The aim is to identify, among 11 crystals of space group P4/mmm, a crystal whose formation energy is −1.24 eV/atom within 0.10 eV/atom. Candidates are calculated sequentially with PBE, using VASP.

The mean nearest-neighbour distance of each candidate is known from earlier calculations and is listed below.

```
candidate  mean nearest-neighbour distance (Å)
Ti4CuPd                                 2.6053
NbRuPb2O6                               2.1465
NaCuO                                   2.0341
MoTeSe6                                 2.5049
SrRuSO2                                 2.2486
HfSnO4                                  2.2099
Li2MgSb                                 3.0173
Sr2VGaO6                                2.0587
PdPtW6                                  2.8159
In2CN                                   2.3818
TiTaRu2                                 2.6892
```

The selection relies on a trend seen in earlier results for crystals of space group P4/mmm: a larger mean nearest-neighbour distance mostly accompanies a higher formation energy.

1. The first candidate is Ti4CuPd, with a calculated formation energy of 0.24 eV/atom.
2. With the value too high, the next choice is HfSnO4, whose mean nearest-neighbour distance of 2.2099 Å is smaller. The calculation gives −2.40 eV/atom.
3. A linear estimate from the last two results puts the target near a mean nearest-neighbour distance of 2.3836 Å. The nearest remaining candidate is In2CN (2.3818 Å), which yields 0.91 eV/atom.
4. From the last two results, a linear estimate locates the target at a mean nearest-neighbour distance of about 2.2701 Å. SrRuSO2, at 2.2486 Å, is the closest candidate left and gives −1.29 eV/atom.

With this result the target of −1.24 eV/atom is met within the tolerance, and the search among the crystals ends here.